We look for the pressure that brings the density of MgZnNi (Imma) to 6.166 g/cm³, with a tolerance of 0.030 g/cm³. Each run uses LDA in CP2K. You can run the calculation only at 0, 3, 6, 9 and 12 GPa.

The first run, at 6 GPa, gives 6.297 g/cm³. So far the result is too high. We know that pressure raises the density. This tells us which side to search, and the next run uses 3 GPa, which gives 6.162 g/cm³. That meets the target within the tolerance. The search ends here, after two runs.